The question is which strain along [0001] under uniaxial stress brings the minimum direct gap of Al2In3P5 (R3m) to 1.688 eV, within 0.010 eV. Runs with r2SCAN in VASP are used to find it. The structures were not relaxed at the level used here. They were relaxed beforehand with PBEsol. The available runs cover the settings 0, +0.8, +1.6 and +2.4 %. No other setting can be run.

At 0 %, the result is 1.753 eV. The first run was made at an extreme setting. Its result was too high. This left only the settings on one side as candidates. The next choice was +0.8 %, which gave 1.685 eV. This value is within the tolerance. The search ends after two runs. An interpolation between the runs places the exact value of 1.688 eV at about +0.765 %.